### Which thickness of a film with (110) faces gives MgSiN2 (I-42d) the wanted minimum direct gap

Finding the thickness of a film with (110) faces at which the minimum direct gap of MgSiN2 (I-42d) is 3.01 eV, within 0.04 eV, took several PBEsol calculations in SIESTA 5.4.2, which I describe below. Runs are possible only at 4.9, 8.1, 11.4 and 14.7 Å, so that is the set of settings to choose from.

My starting point was 11.4 Å, and the result there was 2.92 eV. The value was too low. A single run says nothing about the direction, so the second run went to 4.9 Å, where the result was 2.27 eV. Moving to the other side, to 14.7 Å, was the next step, since the last one had gone the wrong way. The result there was 3.01 eV. Since this lies within the tolerance, the search was complete after three runs.

Here are all the runs I just described, in the order I made them:

```
thickness (Å)  minimum direct gap (eV)
11.4                              2.92
4.9                               2.27
14.7                              3.01
```